The aim is to find the pressure that brings the minimum direct gap of AlH3 (R-3c) to 3.32 eV, to within 0.01 eV. Calculations use LDA in GPAW. Only the settings 0, 5, 10, 15 and 20 GPa are available for runs.

We start at 0 GPa and obtain 2.57 eV. Since the opening run used a limiting setting and its value was too low, only one side is left to try. Running 5 GPa next gives 2.98 eV. From a straight line through the two latest results, the target should lie near 9.1 GPa. The closest setting, 10 GPa, gives 3.20 eV.

A straight line through the last two runs reaches the target at about 12.7 GPa. The nearest available setting is 15 GPa, which gives 3.29 eV. That moved toward the target without reaching it. Further on, 20 GPa gives 3.32 eV. That is close enough to the target of 3.32 eV, and the search stops here.